This section shows how the pressure needed for a mean nearest-neighbour distance of 1.871 Å in AlGaO3 (R-3) can be found by calculation. We accept a deviation of 0.001 Å and use PBEsol in VASP. In the present case, a calculation can be run at 0, 1.5, 3 and 4.5 GPa only.

Our starting point is 3 GPa, which gives 1.875 Å. The current value is too high. From physics we expect the following: pressure usually brings the atoms closer together. Following this, we continue with 4.5 GPa and obtain 1.871 Å. This is within the tolerance of the target, so the search ends here after two runs.